Which of 11 silver-doped crystals reaches a change in volume per atom of 3.27 %, to within 0.08 %? Candidates are calculated in turn with EAM in LAMMPS.

Values of the distance to the site's neighbours, known from earlier calculations, are given for each candidate in the table below.

```
candidate  crystal structure                                                             defect  mean distance to neighbours (Å)
ZrNi2            cubic Laves                                         Ag-doped, cell of 24 atoms                             2.52
MgPd2Pt5              I4/mmm                                         Ag-doped, cell of 32 atoms                             2.77
FePd3             Cu3Au type                                         Ag-doped, cell of 32 atoms                             2.73
Cu5Au2Pd              P4/mmm                                         Ag-doped, cell of 32 atoms                             2.72
Al                       fcc                                         Ag-doped, cell of 27 atoms                             2.87
Mg                       hcp                                         Ag-doped, cell of 36 atoms                             3.14
FePt3                 P4/mmm                                         Ag-doped, cell of 32 atoms                             2.72
Al2Pt                 I4/mmm  Ag-doped, +1% biaxial strain in the (001) plane, cell of 24 atoms                             2.61
NiCu                  P4/mmm                                         Ag-doped, cell of 32 atoms                             2.60
CuPt                    R-3m                                         Ag-doped, cell of 32 atoms                             2.66
MgCu2            cubic Laves                                         Ag-doped, cell of 24 atoms                             2.62
```

Earlier results for silver-doped crystals show that those with a larger distance to the site's neighbours mostly have a smaller change in volume per atom, and this guides the choice of candidates.

Ag-doped Mg comes first and gives -1.03 %. The next candidate, Ag-doped NiCu, has a smaller distance to the site's neighbours of 2.60 Å, chosen because the last result was too low. Its result is 2.16 %. A value that is too low calls for a smaller distance to the site's neighbours, so Ag-doped ZrNi2, whose distance to the site's neighbours is 2.52 Å, is calculated next, giving 3.27 %. With this result the crystal sought is found, and no further candidates are examined.